At which pressure does the density of VCoB2 (I-4m2) come to 6.79 g/cm³, within 0.01 g/cm³? The question is addressed by calculations with PBEsol, carried out in VASP. Runs can be carried out at 0, 2.5, 5 and 7.5 GPa, and at no other settings.

The first run, at 0 GPa, gives 6.63 g/cm³. As the result is too low and pressure raises the density, the search moves to 2.5 GPa. That run gives 6.68 g/cm³. From a straight line through the latest two points, the target is expected at about 8.0 GPa. The next run therefore uses 7.5 GPa, the closest available setting, and yields 6.79 g/cm³. In total three runs were needed, as this result falls within the tolerance.